To identify which of 12 films that contain gallium has an ionisation energy of 5.44 eV within 0.06 eV, we calculate the candidates one at a time with PBEsol in GPAW. The table below lists the band gap of each candidate from earlier calculations.

```
candidate           crystal structure    film  band gap (eV)
AlGa2Sb2As(11-20)                P3m1   4.2 Å          1.340
Al2Ga3InSb6(10-10)               P31m  13.1 Å          0.740
AlGaSbAs(11-20)                  P3m1   6.2 Å          0.393
Al2GaAs3(100)                    Imm2   8.0 Å          1.021
ZnGa2S4(101)                    I-42m  14.0 Å          1.850
Al4GaAs5(010)                      Cm   6.0 Å          0.213
Ga5SbAs4(010)                      Cm   8.2 Å          0.848
AlGa5P6(010)                       Cm  17.3 Å          0.996
Ga2O3(100)                       C2/m   6.0 Å          2.192
AlGa3Sb4(11-20)                  P3m1   6.5 Å          0.450
AlGaAg2As2I2(100)                  C2   9.2 Å          0.584
GaInSbP(11-20)                   P3m1   6.3 Å          0.265
```

The choice follows a trend from earlier results for films that contain gallium: those with a larger band gap mostly show a higher ionisation energy.

The search begins with GaInSbP(11-20), which yields 4.84 eV. To bring the value up, we select Ga5SbAs4(010), whose band gap of 0.848 eV is larger, and obtain 4.89 eV. The value falls short of the target, and we choose AlGa2Sb2As(11-20), whose band gap is larger at 1.340 eV. It gives 5.10 eV. The straight line through the last two results meets the target at a band gap of about 2.137 eV, so Ga2O3(100), with 2.192 eV, comes next. It gives 7.25 eV. Being above the target, this points to a crystal with a smaller band gap, and ZnGa2S4(101), at 1.850 eV, yields 6.28 eV. Search terminated without result. From the results so far and the search rule, the sought crystal should have a band gap between 1.340 eV and 1.850 eV. None of the untried candidates falls in this interval. Closest value obtained: 5.10 eV, for AlGa2Sb2As(11-20).